Which of 11 crystals that contain lithium has a density of 7.55 g/cm³, within 0.10 g/cm³? The density is calculated for one candidate at a time with PBE+D4 in CP2K. The candidates and their known mean atomic masses appear in the table.

```json
[
  {"candidate": "Li2CdSiSe4 (I-4)", "mean atomic mass (u)": 58.78},
  {"candidate": "BaLiF3 (cubic perovskite)", "mean atomic mass (u)": 40.25},
  {"candidate": "Li3PSe3S (Cm)", "mean atomic mass (u)": 40.10},
  {"candidate": "K4LiGaF8 (C2/m)", "mean atomic mass (u)": 27.50},
  {"candidate": "Li2Zn (R3m)", "mean atomic mass (u)": 26.42},
  {"candidate": "NaLi2As (Heusler)", "mean atomic mass (u)": 27.95},
  {"candidate": "LiMgBi (P4/nmm)", "mean atomic mass (u)": 80.08},
  {"candidate": "LiAl (Fd-3m)", "mean atomic mass (u)": 16.96},
  {"candidate": "LiAlO2 (P3m1)", "mean atomic mass (u)": 16.48},
  {"candidate": "LiAuO2 (C2/c)", "mean atomic mass (u)": 58.98},
  {"candidate": "CaLiO2 (P4/mmm)", "mean atomic mass (u)": 19.75}
]
```

Earlier results for crystals that contain lithium show that those with a higher mean atomic mass mostly have a higher density. This trend guides the choice of the next candidate. A first calculation for LiAlO2 gives a density of 2.74 g/cm³. The next candidate, LiAuO2, has a higher mean atomic mass of 58.98 u, since the last result was too low. It gives 7.51 g/cm³. The result falls within the tolerance around the target. This crystal is therefore the one looked for, found after two runs.